This section determines, by PET-OMat-S calculations in UPET, the strain along [100] under uniaxial stress that brings the density of Ta3S4 (C2/m) to 9.036 g/cm³ within 0.008 g/cm³. The set of permitted settings is restricted to -2, -1, 0, +1 and +2 %.

A first calculation at 0 % returns 9.075 g/cm³. The setting +1 % is chosen next, since the value so far is too high and stretching a crystal usually lowers its density. The calculation at +1 % gives 9.035 g/cm³. The deviation from 9.036 g/cm³ is within the tolerance. The search is complete after two runs. By interpolation, the setting for exactly 9.036 g/cm³ is about +0.98 %.